**Determination of the biaxial strain in the (010) plane that sets the minimum direct gap of Si2GeO6 (C2)**

The aim is to find the biaxial strain in the (010) plane at which Si2GeO6 (C2) has a minimum direct gap of 4.35 eV, within 0.01 eV. The minimum direct gap is calculated with PBEsol in VASP 6.6.1. The geometries had been relaxed with PBE before the present calculations. For this search, runs are limited to 0, +1.2, +2.4 and +3.6 %.

Run 1 is made at +3.6 %. Result: 4.27 eV.
The first run used the outermost setting and gave a value that is too low. Only settings on one side remain, so the next run uses +1.2 %. It gives 4.42 eV.
By a linear estimate through the last two points, the target lies at about +2.3 %. The next run uses +2.4 % and yields 4.35 eV.
This is within the tolerance of the target, and the search stops after three runs.